The aim is a lattice parameter b of 8.7162 Å (tolerance 0.0070 Å) for Zr3TiS8 (Amm2), to be reached by adjusting the pressure. All runs are carried out with SIESTA at the optB88-vdW level. Calculations are available only at the settings 0, 1.5, 3 and 4.5 GPa.

The initial run is carried out at 1.5 GPa and gives 8.7957 Å.
A value that is too high has been obtained up to this point. Given that pressure usually shortens the lattice parameters, the next run is made at 4.5 GPa. The result is 8.7201 Å.
The result agrees with the target, 8.7162 Å, to within the tolerance. The search is therefore stopped.